### Strain along [1-100] under uniaxial stress as a handle on the minimum direct gap of La2SO2 (P-3m1)

The question is at which strain along [1-100] under uniaxial stress the minimum direct gap of La2SO2 (P-3m1) reaches 3.506 eV, within 0.006 eV. I answered it with r2SCAN calculations in VASP 6.6.1. Keep in mind that runs are only possible at -3, -2, -1 and 0 %, so the answer has to be one of those settings.

Starting at 0 %, the result is 3.592 eV. That first value was too high, and because it came from the setting at the edge of the range, there's just one direction left to try. -2 % came next and gave 3.506 eV. This one is inside the tolerance, which ends the search.